The aim is to find the biaxial strain in the (110) plane at which the strain normal to the plane of CsRb2ScF6 (I4/m) reaches 1.2 %, within 0.2 %. This is determined by a series of r2SCAN calculations in VASP. Within this study, a crystal can be evaluated at -2.4, -1.2, +1.2 and +2.4 % only.

At +1.2 %, the initial calculation yields -1.2 %. The result up to this point is too low. Given that a crystal that is stretched in a plane usually gets thinner across it, the setting -2.4 % is examined next. It gives 2.6 %. A linear estimate from the last two runs places the target near -1.1 %. The closest setting available is -1.2 %, which yields 1.3 %. This is within the tolerance around the target, and no further runs are needed. The search required three runs in total.